### Which of the crystals of space group Pm has the wanted band gap

The task is to pick from 9 crystals of space group Pm the one whose band gap is 0.9 eV, to within 0.1 eV. Each candidate in turn is calculated with PBEsol, using VASP 6.6.1.

Earlier calculations give the mean nearest-neighbour distance of each candidate:

```
candidate	mean nearest-neighbour distance (Å)
NiPtSiGe	2.3537
Zr3Hf5C2N6	2.2531
TiNbWMoO8	1.9564
Be3CdO4	1.6601
Zn3WN4	1.8858
SiGeSn4N8	1.8923
Ti3Si3N8	1.7860
Sc2TaVAl2As2	2.5827
WGeO5	1.8489
```

Earlier results on crystals of space group Pm show mean nearest-neighbour distance and band gap moving in opposite directions in most cases. So a larger mean nearest-neighbour distance points to a smaller band gap.

1. We start with Zr3Hf5C2N6, which gives 0.0 eV.
2. The value is too low. Next comes WGeO5, whose mean nearest-neighbour distance is smaller, at 1.8489 Å. It gives 0.9 eV.

This is the crystal we looked for.